We want the biaxial strain in the (001) plane at which Al3GaSb2As2 (Cmm2) has a minimum direct gap of 0.334 eV, give or take 0.010 eV. The runs below use PBEsol in VASP. Only the following settings are available for the runs: 0, +1.2, +2.4 and +3.6 %.

A first calculation at +1.2 % comes out at 0.428 eV. Too high, but a single run doesn't show the trend. A second run at 0 % gives 0.433 eV.

Wrong direction. Trying the other side, at +2.4 %, gives 0.333 eV. The result is within the tolerance around the target, which ends the search after three runs. Interpolated between the runs, the setting for exactly 0.334 eV is about +2.39 %.